## Finding a crystal with a given volume per atom among crystals of space group P3m1

Among 13 crystals of space group P3m1, we looked for a crystal whose volume per atom came to 16.23 Å³, to within 0.60 Å³, running PET-OMat-S in UPET 0.3.1 for one candidate at a time.

This was the mean atomic mass we already knew for each candidate:

| candidate | mean atomic mass (u) |
|---|---|
| AlSiCN | 20.3 |
| InNiAgPd | 97.0 |
| HgSiN2 | 64.2 |
| Zn2Hg2TeS3 | 94.5 |
| Cd5HgSe6 | 103.0 |
| Si3GeSnC3 | 39.0 |
| ZrTiAs2 | 72.2 |
| Si5Ge6Sn | 57.9 |
| Li2AlGa2As | 42.5 |
| B3As2N | 32.7 |
| InNi2Au2 | 125.2 |
| Ge6SnPb | 95.2 |
| Ni2CuSn | 74.9 |

Among crystals of space group P3m1, earlier results showed a higher mean atomic mass mostly going with a larger volume per atom, and that guided which candidate we picked.

Our first calculation was for HgSiN2 and gave a volume per atom of 12.75 Å³.

It was too low, so we went for a crystal with a higher mean atomic mass. That was Ni2CuSn, at 74.9 u, and it came out at 13.37 Å³.

Joining the last two results with a straight line, we put the target at a mean atomic mass of roughly 124.3 u. We took InNi2Au2, the closest one left at 125.2 u, and got 16.27 Å³.

So this crystal was the one, and the search ended.